To find a crystal with a refractive index of 2.03, within 0.04, among 11 crystals that contain germanium, the candidates are calculated successively with r2SCAN in the unnamed code.

For each candidate, the minimum direct gap has been determined in earlier calculations. These values are collected below.

| candidate | minimum direct gap (eV) |
|---|---|
| GeO2 (Pbca) | 2.94 |
| In2SiGeO7 (Cm) | 3.19 |
| Si3GeSn2N8 (Pm) | 2.48 |
| CaGeO3 (R-3) | 5.10 |
| GeSe2 (C222_1) | 1.57 |
| TiGeO4 (P6_3mc) | 4.86 |
| Si7GeC8 (Pm) | 2.41 |
| Ti2SiGeO8 (Immm) | 1.62 |
| GeO2 (P6_222) | 4.10 |
| SiGeO4 (Cmmm) | 4.06 |
| CdGeO3 (R-3) | 2.49 |

In earlier results for crystals that contain germanium, the minimum direct gap and the refractive index mostly move in opposite directions, those with a larger minimum direct gap having a lower refractive index. This serves as a guide to the choice. The first candidate is Ti2SiGeO8, for which the refractive index comes out as 2.29. To lower the result, the search moves to a larger minimum direct gap, selecting CdGeO3 (2.49 eV). The value obtained is 2.05. This identifies the crystal sought, and the search concludes after two runs.